### Which of the crystals that contain cadmium has the wanted minimum direct gap

Among 9 crystals that contain cadmium, one with a minimum direct gap of 1.50 eV is sought, within 0.10 eV. The minimum direct gap comes from HSE06 runs in VASP, one candidate after the other. Structures had been relaxed with PBE before these calculations.

The mean atomic mass of each candidate is already known:

| candidate | mean atomic mass (u) |
|---|---|
| Zn3Cd4Te7 (Imm2) | 109.9 |
| MgCd2O3 (P3m1) | 49.5 |
| MgCd2Te3 (I-4m2) | 105.3 |
| Cd2SeS (P-4m2) | 84.0 |
| K3Cd2Cl7 (I4/mmm) | 49.2 |
| HfZnCdGeO6 (R3) | 52.5 |
| Zn4CdTe5 (I-4m2) | 101.2 |
| ZnCdTe2 (P-4m2) | 108.2 |
| Zn2CdS3 (I-4m2) | 56.6 |

Among crystals that contain cadmium, a higher mean atomic mass has mostly gone with a smaller minimum direct gap in earlier results. The choice follows this trend.

The search starts with Cd2SeS, which gives 1.68 eV. The last result is too high. A higher mean atomic mass points to Zn4CdTe5 (101.2 u), which gives 1.80 eV. The result for Zn4CdTe5 moved away from the target, against the rule of thumb. So the mean atomic mass is not all that counts. The search continues. Since the value is too high, ZnCdTe2 is tried next for its higher mean atomic mass of 108.2 u. It gives 1.55 eV. The result lies within the tolerance, so this is the crystal being sought.